**HfTiO4 (I-4m2): mean nearest-neighbour distance against biaxial strain in the (100) plane**

Problem: find the biaxial strain in the (100) plane for which the mean nearest-neighbour distance of HfTiO4 (I-4m2) equals 1.9864 Å within a tolerance of 0.0020 Å. Calculations use PBE in VASP 6.6.1. Consider only -3, -2, -1 and 0 %, since runs at any other setting are not possible here.

The run at 0 % returns 1.9974 Å. With the value too high, the next setting is chosen on the side indicated by the fact that stretching a crystal usually moves its atoms apart. This is −2 %, and the result is 1.9752 Å.

The line through the two most recent results meets the target at roughly −1.0 %. Rounded to an available setting, this is −1 %, giving 1.9864 Å. The tolerance is satisfied, and the search is complete.